I searched 10 crystals of space group Cm for a minimum optical phonon frequency of 116.29 cm⁻¹, allowing 3.00 cm⁻¹. The calculations were made with PET-MAD-S 1.6 in UPET 0.3.1, one candidate after another. As a starting point, here are the bulk moduli of the candidates from earlier calculations.

| candidate | bulk modulus (GPa) |
|---|---|
| AlGa3Sb2N2 | 85.5 |
| Si5GePb2 | 65.8 |
| AlInBAs3 | 76.2 |
| Ge3C | 102.4 |
| VGaSb4S10 | 25.3 |
| Zr5HfN6 | 239.0 |
| AlGa3Sb3P | 54.3 |
| Zn3Hg5Se4S4 | 54.7 |
| Ti2RuWO8 | 164.6 |
| Mg10Al3Sn | 46.4 |

In earlier results for crystals of space group Cm, the bulk moduli and minimum optical phonon frequencies mostly rise together, a higher bulk modulus going with a higher minimum optical phonon frequency. I used this when choosing among the candidates.

The first calculation, for VGaSb4S10, gave 28.15 cm⁻¹. This value is too low. A higher bulk modulus was called for, so I chose Ti2RuWO8, at 164.6 GPa, which gave 78.36 cm⁻¹. To bring the value up, the next crystal needed a higher bulk modulus. I took Zr5HfN6, with 239.0 GPa, and the result was 140.44 cm⁻¹. I regret that the search ended without finding a crystal that meets the requirement. By the rule that guided it and by the results obtained, the bulk modulus of the wanted crystal should fall between 164.6 GPa and 239.0 GPa. No untried candidate lies in that interval. Of all the crystals computed, Zr5HfN6 came closest, with 140.44 cm⁻¹.